The question for this part of the work was which of 15 crystals of the CsCl type reaches a volume per atom of 23.18 Å³, within 0.80 Å³. We answered it with BLYP+D3(BJ) calculations in the unnamed code, one candidate after another. Below, each candidate appears with its mean atomic mass, which was available from the outset.

| candidate | mean atomic mass (u) |
|---|---|
| AlIr | 110 |
| TiCo | 53 |
| AlNi | 43 |
| NaCl | 29 |
| HfPd | 142 |
| TlS | 118 |
| AlRu | 64 |
| PbTe | 167 |
| TiPd | 77 |
| CuPd | 85 |
| AlCu | 45 |
| InPd | 111 |
| TiNi | 53 |
| BaZn | 101 |
| LiPb | 107 |

Since earlier work on crystals of the CsCl type found that a higher mean atomic mass usually accompanies a larger volume per atom, the candidates were chosen with this in mind.

1. We began with PbTe and obtained a volume per atom of 33.90 Å³.
2. The result was too high. We therefore chose a candidate with a lower mean atomic mass, LiPb with 107 u, and obtained 20.59 Å³.
3. Drawing a straight line through the two most recent results points to a mean atomic mass of roughly 119 u. Among the candidates left, TlS lies closest, at 118 u, and its calculation returned 23.43 Å³.

That matches the target of 23.18 Å³, and the search was complete.